**Dependence of the strain normal to the plane of NaLiNi2O4 (C2/m) on biaxial strain in the (001) plane**

At which biaxial strain in the (001) plane does the strain normal to the plane of NaLiNi2O4 (C2/m) come to −1.1 %, within 0.1 %? This is determined from PET-OMat-S calculations carried out in UPET. Runs can be performed at -2, -1, +1 and +2 % and at no other settings.

Starting at −2 %, the calculation returns 1.2 %. The current value is too high. It is known that a crystal that is stretched in a plane usually gets thinner across it. The search therefore moves to −1 %, which yields 0.6 %. Linear estimation from the last two results places the target near +1.8 %. The closest setting available is +2 %, where the value is −1.1 %. With this result inside the tolerance, the search ends.

All runs discussed in this section are summarised in the table below, in the order of execution.

```
strain (%),normal strain (%)
-2,1.2
-1,0.6
2,-1.1
```